The question here is at which biaxial strain in the (0001) plane the density of AlIn5As2P4 (P3m1) reaches 4.81 g/cm³, within 0.01 g/cm³. I answer it with calculations using GFN1-xTB in tblite. Runs are possible only at the following settings: -3, -2, -1 and 0 %.

The run at 0 % comes out at 4.69 g/cm³.

So far the result is too low. It is known that stretching a crystal usually lowers its density. That points to -2 % as the next setting, and it gives 4.81 g/cm³.

That is close enough to the target of 4.81 g/cm³, and the search stops after two runs.